**Tuning the mean nearest-neighbour distance of AlRu (CsCl type) by pressure**

At which pressure does the mean nearest-neighbour distance of AlRu (CsCl type) reach 2.541 Å, within 0.001 Å? This was determined by LDA calculations in Quantum ESPRESSO 7.5. Runs can be carried out at 0, 2.5, 5 and 7.5 GPa and at no other settings.

Starting at 2.5 GPa, the calculation returns 2.550 Å. The result up to this point is too high. Given that pressure usually brings the atoms closer together, the setting 7.5 GPa is taken next, and it gives 2.533 Å.

According to a straight line through the last two values, the target should be met at roughly 5.1 GPa. The run at 5 GPa, the nearest setting available, gives 2.541 Å. This result is close enough to the target, within the stated tolerance, and the search ends at this point.